# Searching among crystals that contain sulfur for a wanted maximum zone-centre phonon frequency without LO shift

This section searches 13 crystals that contain sulfur for one with a maximum zone-centre phonon frequency without LO shift of 273.8 cm⁻¹. A deviation of 7.0 cm⁻¹ is allowed. Each candidate is calculated separately with PBE+D3 in CP2K. The following table gives the mean atomic mass of each candidate, which is already known.

| candidate | mean atomic mass (u) |
|---|---|
| GaInS2 (R3m) | 62.17 |
| Li2S (antifluorite) | 15.31 |
| In2SeS (R3m) | 85.17 |
| AsHS3 (R-3) | 34.42 |
| BaCu2S2 (I4/mmm) | 65.71 |
| Hg3TeSeS (P3m1) | 140.07 |
| Zn3SeS2 (P3m1) | 56.54 |
| SnSeS (P2/m) | 76.58 |
| Zn4P2S (P4/mmm) | 50.79 |
| ZnS (zinc blende) | 48.72 |
| Cd2TeS (P3m1) | 96.12 |
| HgPbS2 (R3m) | 117.98 |
| BiSb3S6 (R3m) | 76.66 |

Among crystals that contain sulfur, a higher mean atomic mass mostly goes with a lower maximum zone-centre phonon frequency without LO shift. This is known from earlier results. It helps us choose the next candidate.

1. The first candidate is SnSeS. Its maximum zone-centre phonon frequency without LO shift comes out as 297.9 cm⁻¹.
2. The value lies above the target. A crystal with a higher mean atomic mass is therefore next. This is In2SeS, at 85.17 u. The result is 262.4 cm⁻¹.
3. A linear estimate from the last two results gives a mean atomic mass of about 82.41 u. The closest remaining candidate is BiSb3S6, at 76.66 u. Its result is 277.9 cm⁻¹.

The target of 273.8 cm⁻¹ is met within the tolerance. The search over crystals took three runs.